This search runs through 10 crystals that contain lithium one at a time, calculating the formation energy with PBE in VASP, until one gives −0.43 eV/atom within 0.05 eV/atom.

Earlier calculations give the mean nearest-neighbour distance of each candidate:

\begin{tabular}{lrr}
\hline
candidate & structure & mean nearest-neighbour distance (Å) \\
\hline
LiZnPt2 & P4/mmm & 2.6005 \\
LiCr4AlS8 & F-43m & 2.3405 \\
Li12I2BrCl9 & C2/m & 2.6168 \\
LiAgBrCl & P4/mmm & 2.7967 \\
LiTiO2 & P4/mmm & 1.9890 \\
Li3SbTe4 & I-42m & 2.7513 \\
Li16Nb2N8O & R-3 & 2.0107 \\
LiBiSe2 & R-3m & 2.8799 \\
LiGa2Pd & Heusler & 2.6816 \\
CaLi4CdSn2 & R-3m & 2.8554 \\
\hline
\end{tabular}

Earlier results for crystals that contain lithium show that those with a larger mean nearest-neighbour distance mostly have a higher formation energy. This guides the choice of candidates.

The calculation for LiTiO2 comes first and yields −2.63 eV/atom. This is too low, so the next candidate has a larger mean nearest-neighbour distance: CaLi4CdSn2, with 2.8554 Å. It gives −0.40 eV/atom. The search ends with this crystal.